## Searching among crystals of four elements for a chosen minimum optical phonon frequency

The aim is to find which of 10 crystals of four elements has a minimum optical phonon frequency of 24 cm⁻¹, within 4 cm⁻¹. The minimum optical phonon frequency is calculated with PET-OMat-S in UPET, one candidate at a time.

The bulk modulus of each candidate is already known from earlier calculations and is listed in the table below.

```
candidate,structure,bulk modulus (GPa)
Zn5CdSe2S4,P3m1,60.6
ZnRhIrGe,F-43m,191.8
Be3CdSeS3,R3m,70.5
RuMoSiGe,Pmm2,200.0
Co6Ni2SiGe3,P3m1,189.5
Mg2Fe3Co3C2,P4mm,153.6
TaNbMoSi6,P2,186.5
GaIn3Bi3As,Pmm2,33.7
TiZnIn2N4,P-6m2,134.4
Zn2CdSe2S,I-4m2,54.4
```

In earlier results for crystals of four elements, candidates with a higher bulk modulus have mostly had a higher minimum optical phonon frequency. This is used here to narrow the choice. Starting with ZnRhIrGe, we obtain 137 cm⁻¹. Since the last result is too high, Zn2CdSe2S is chosen next for its lower bulk modulus of 54.4 GPa. The calculation gives 50 cm⁻¹. The value is above the target. The next candidate therefore has a lower bulk modulus: GaIn3Bi3As, at 33.7 GPa, gives 21 cm⁻¹. Its result matches the target of 24 cm⁻¹ within the tolerance, so the search stops after three runs with this crystal.